Suppose we need the density of Zn3Te2Se (P3m1) to be 5.50 g/cm³, within 0.01 g/cm³. We find the biaxial strain in the (0001) plane that achieves this by calculating with Stillinger-Weber in LAMMPS at one setting after another. Runs were not possible at arbitrary settings. We could use -2, -1, 0, +1 and +2 % and no others.

The first run, at 0 %, gives 5.55 g/cm³. The result so far is too high. Since stretching a crystal usually lowers its density, the next setting should lie on the side that corrects this, so we ran +1 %, which gave 5.49 g/cm³.

This meets the target within the tolerance, and the search stops here. All together, two runs were made. If we interpolate between the runs, the setting for exactly 5.50 g/cm³ comes out at about +0.83 %.